Band gap screening of crystals that contain tellurium against a target value

Using Quantum ESPRESSO 7.5 with PBE, the band gap is calculated for candidates from 10 crystals that contain tellurium, one at a time, until one reaches 0.20 eV within 0.05 eV. The formation energy of each candidate is known from earlier calculations and is listed below.

| candidate | formation energy (eV/atom) |
|---|---|
| CaZnCdTe3 (P3m1) | -0.716 |
| Zn6Te4SeS (C222) | -0.525 |
| BeHg2Te2Se (I-4m2) | -0.189 |
| In3Te2S (P-3m1) | -0.316 |
| Mg2TeS (Cm) | -1.106 |
| CdHg3Te2S2 (P4/mmm) | -0.020 |
| BaAlGaTe4 (I222) | -0.841 |
| KYTeS (R3m) | -1.638 |
| MgMnTe2 (R3m) | -0.483 |
| TlSbTe2 (R-3m) | -0.232 |

Earlier results for crystals that contain tellurium show that those with a higher formation energy mostly have a smaller band gap, and this guides the choice of candidates.

A first calculation, for Zn6Te4SeS, returns 0.96 eV. Since the result is above the target, CdHg3Te2S2 is chosen next for its higher formation energy of -0.020 eV/atom. Its result is 0.00 eV. Linear estimate from the last two results: formation energy about -0.125 eV/atom. Closest remaining candidate: BeHg2Te2Se, at -0.189 eV/atom. Result: 0.00 eV. With the value below the target, a candidate with a lower formation energy is needed, and TlSbTe2 (-0.232 eV/atom) gives 0.18 eV. This meets the target of 0.20 eV to within tolerance, and the search among the crystals ends.